The task: find the biaxial strain in the (0001) plane that gives MgZnSn2O6 (R3) a minimum direct gap of 1.96 eV, within 0.01 eV. We calculate with PBEsol in VASP 6.6.1. Only a fixed set of settings is available: -1.5, -0.75, 0, +0.75 and +1.5 %.

At 0 % the calculation gives 2.06 eV. This is above the target. We do not yet know the direction, so a second run at +1.5 % follows. It yields 1.92 eV. The last two runs give a linear estimate of about +1.07 %. We choose +0.75 %, the closest setting, and find 1.99 eV. The search ends without a match. Results for +0.75 % and +1.5 % bracket the target of 1.96 eV, but both miss the tolerance. We report +0.75 % as the closest, at 1.99 eV. Linear interpolation puts the target near +1.07 %.

The table lists every run above in the order it was made.

| strain (%) | minimum direct gap (eV) |
|---|---|
| 0 | 2.06 |
| 1.5 | 1.92 |
| 0.75 | 1.99 |